The goal is a defect formation energy of 1.221 eV, within 0.100 eV, among 11 point defects in crystals that contain aluminium. Each candidate is calculated in turn, using MACE-MPA-0 in MACE 0.3.16.

For each candidate, the maximum shift of a host atom from earlier calculations is as follows.

| candidate | crystal structure | defect | max. shift of a host atom (Å) |
|---|---|---|---|
| AlGa2InO6 | Cm | Al-on-Ga antisite (6-fold site), cell of 30 atoms | 0.10 |
| ScAl3Ga4N8 | Pm | N vacancy (site 1 of 8), cell of 31 atoms | 0.18 |
| Al3Co | P4/mmm | Al vacancy (13-fold site), cell of 31 atoms | 0.08 |
| ScAl3C3 | P6_3/mmc | H interstitial, cell of 57 atoms | 0.31 |
| Al2GaSb3 | P3m1 | Al vacancy (site 3 of 4), cell of 35 atoms | 0.33 |
| ScAlIn2N4 | C2/m | N interstitial, cell of 33 atoms | 0.71 |
| AlGaIn2O6 | P-6m2 | Cu interstitial, cell of 31 atoms | 1.19 |
| Ti2Al3Co | Pmm2 | Al vacancy (site 5 of 6), cell of 47 atoms | 0.47 |
| Al7Ni | I4/mmm | C interstitial, cell of 33 atoms | 0.10 |
| CdAl2O4 | spinel | Al vacancy, cell of 27 atoms | 0.38 |
| ScAl2N3 | Immm | H interstitial, cell of 31 atoms | 0.29 |

Among point defects in crystals that contain aluminium, a larger maximum shift of a host atom has mostly gone with a higher defect formation energy in earlier results, and the search uses this as a guide. Starting from the N interstitial in ScAlIn2N4, the calculated defect formation energy is 1.924 eV. Above target, so we choose a smaller maximum shift of a host atom. The Al vacancy in Ti2Al3Co (0.47 Å) gives 2.493 eV. This run on the Al vacancy in Ti2Al3Co went the wrong way, showing that maximum shift of a host atom is not the only factor. We continue the search. With the result too high, we turn to the Al vacancy in Al2GaSb3, which has a smaller maximum shift of a host atom (0.33 Å). Result: 1.706 eV. The linear estimate from the last two results is a maximum shift of a host atom of about 0.24 Å. The H interstitial in ScAl2N3, with 0.29 Å, is nearest among those left and gives 1.214 eV. This crystal is the one sought, so the search ends after four runs.